## Picking out one of the crystals of two elements with a given maximum zone-centre phonon frequency without LO shift

We have 10 crystals of two elements and want the one whose maximum zone-centre phonon frequency without LO shift is 315 cm⁻¹, within 20 cm⁻¹. Each candidate gets its own PET-MAD-S 1.6 calculation in UPET 0.3.1, one after another.

The table below gives the mean atomic mass, which we already have for each candidate.

| candidate | structure | mean atomic mass (u) |
|---|---|---|
| Ag2O | CdI2 type | 77 |
| TiB2 | P6/mmm | 23 |
| NbW3 | Ama2 | 161 |
| Si7C5 | Cm | 21 |
| Zn2Ag3 | R-3m | 91 |
| Ti2W5 | Fmmm | 145 |
| RuSi | P2_13 | 65 |
| Sc2O3 | R-3c | 28 |
| ZnAu2 | cubic Laves | 153 |
| LuAu | CsCl type | 186 |

We lean on earlier results for crystals of two elements here, which show that those with a higher mean atomic mass mostly have a lower maximum zone-centre phonon frequency without LO shift. Our first pick is RuSi. It comes out at 403 cm⁻¹. The value lies above the target. A crystal with a higher mean atomic mass should help, so Zn2Ag3 (91 u) is next, giving 188 cm⁻¹. A straight line through the last two results puts the target at a mean atomic mass of about 76 u. Among the candidates left, Ag2O comes nearest with 77 u, and it gives 322 cm⁻¹. This is the one we wanted, and the search ends after three runs.